Using MACE-MPA-0 in MACE, we look for a crystal with a longitudinal speed of sound of 5.537 km/s, within 0.100 km/s, among 12 crystals of space group I-42d. The candidates are calculated one by one. The following table shows the volume per atom for all candidates, known from earlier calculations.

```
candidate  volume per atom (Å³)
TiCdN2                     14.1
CdGeN2                     13.5
ZnCdSe2                    26.8
BeGeN2                      9.5
TiZnN2                     12.3
MgCdTe2                    35.7
ZrHf3O8                    14.4
GeSe2                      28.8
Ga2GeS                     22.8
Ga2SiS                     21.9
CdSnAs2                    29.4
Si2SnC                     17.1
```

To choose the next candidate, we use a trend seen in earlier results for crystals of space group I-42d: those with a larger volume per atom mostly have a lower longitudinal speed of sound.

For CdSnAs2, our first candidate, the calculation gives 3.518 km/s.

The value is too low, so we choose Ga2SiS, which has a smaller volume per atom of 21.9 Å³. The calculation gives 5.122 km/s.

Since we are below the target, we move to a smaller volume per atom and try Si2SnC, with a volume per atom of 17.1 Å³. This gives 4.946 km/s.

Si2SnC does not follow the rule of thumb and moves us away from the target. The volume per atom is only a rough guide, so we carry on. We need a higher result, which points to a smaller volume per atom. ZrHf3O8, with 14.4 Å³, gives 5.498 km/s.

That is close enough to the target of 5.537 km/s, so the search ends with this crystal after four runs.